**Search over strain along [010] under uniaxial stress for a chosen density of NaZr2CoF11 (C2/m)**

For NaZr2CoF11 (C2/m), the strain along [010] under uniaxial stress is varied until the density reaches 3.76 g/cm³ within 0.01 g/cm³. Each run is a PBEsol calculation in Quantum ESPRESSO 7.5. The data set covers -2, -1, 0, +1 and +2 % and no intermediate settings.

First, at +2 %: 3.65 g/cm³. It is known that stretching a crystal usually lowers its density. With the current value too low, the next setting is 0 %, and it gives 3.70 g/cm³. A straight line through the last two runs reaches the target at about -2.4 %. The nearest available setting is -2 %, which gives 3.75 g/cm³. With the target of 3.76 g/cm³ met within the tolerance, the search ends.

All runs from the description above are collected here in the order of execution.

| strain (%) | density (g/cm³) |
|---|---|
| 2 | 3.65 |
| 0 | 3.70 |
| -2 | 3.75 |